### Finding the pressure that gives ReSeS (P6_3mc) a set lattice parameter c

We want to find the pressure at which the lattice parameter c of ReSeS (P6_3mc) reaches 12.3695 Å, within 0.0200 Å. We answer this with calculations using PBE+D3(BJ) in GPAW. Only the following settings are possible for the runs: 0, 1, 2, 3 and 4 GPa.

At 0 GPa, the first run gives 12.5987 Å.

The value so far is too high. We know that pressure usually shortens the lattice parameters. So the next run used 1 GPa. It gave 12.4722 Å.

From the last two runs, a straight line puts the target near 1.8 GPa. We use 2 GPa, which is nearest. This gives 12.3689 Å.

So the target of 12.3695 Å is met within the tolerance. It took three runs.